## Among films that contain zinc, one with the right surface energy

The search covers 11 films that contain zinc, looking for one with a surface energy of 3.23 J/m², within 0.07 J/m². Each candidate is calculated separately with r2SCAN in the unnamed code. Earlier calculations supply one number per candidate, the mean nearest-neighbour distance:

| candidate | crystal structure | film | mean nearest-neighbour distance (Å) |
|---|---|---|---|
| MgZnSeS(11-20) | P3m1 | 10.1 Å | 2.375 |
| MgZnO2(11-20) | R-3m | 6.0 Å | 1.990 |
| Mg2Zn4Te3S3(010) | Cm | 6.2 Å | 2.373 |
| Zn2SeS(11-20) | P3m1 | 7.8 Å | 2.320 |
| HgZnTe2(110) | I-42d | 8.9 Å | 2.654 |
| ZnTe(11-20) | P6_422 | 11.4 Å | 2.620 |
| CaZnNiP2(100) | I-4m2 | 7.7 Å | 2.389 |
| Zn3Hg2SeS4(11-20) | R3m | 7.9 Å | 2.357 |
| ZnCdSe2(11-20) | R3m | 4.1 Å | 2.428 |
| Mg2ZnCdO4(010) | Amm2 | 4.0 Å | 1.918 |
| Zn4CdTeSe4(11-20) | R3m | 8.2 Å | 2.453 |

Among films that contain zinc, a larger mean nearest-neighbour distance has mostly gone with a lower surface energy in earlier results, and the search uses this to pick candidates.

For Mg2Zn4Te3S3(010), the first candidate, the result is 0.26 J/m². The result lies below the target. We move to a crystal with a smaller mean nearest-neighbour distance, Mg2ZnCdO4(010) (1.918 Å), and get 3.25 J/m². That matches the target of 3.23 J/m² within the tolerance, so the search ends with this crystal.